**Screening crystals that contain barium by band gap**

We look for a crystal among 13 crystals that contain barium with a band gap of 2.28 eV. A deviation of up to 0.20 eV is accepted. Each candidate is calculated separately with GPAW 26.7.0 at the HSE06@PBE level. Structure relaxation was done separately, with PBEsol. The mean atomic mass is already known for every candidate. It is listed below.

```
candidate,structure,mean atomic mass (u)
BaCl2,P-62m,69.41
BaAl2B2O7,R32,27.08
BaSr2Sn3O9,P-3m1,54.18
Ba2BrN,R-3m,92.14
Ba2LaNbO6,Fm-3m,60.25
BaSrZrHfO6,R-3m,59.07
Ba2ZrO4,I4/mmm,61.41
BaZr3Pb2O9,Amm2,64.63
BaSrTe2,P4/mmm,120.04
Ba3Hf2PbO9,P4/mmm,74.68
BaCSNCl,P2_1/m,46.17
BaWO4,I4_1/a,64.19
BaSr3HF7,Amm2,44.52
```

Earlier results for crystals that contain barium show a trend. Those with a higher mean atomic mass mostly have a smaller band gap. We use this to guide the choice. First up is BaWO4, with a band gap of 6.45 eV. Since the value is too high, we look for a higher mean atomic mass. BaSrTe2 has 120.04 u. It gives 2.22 eV. This is the crystal the search was after. It took two runs to find it.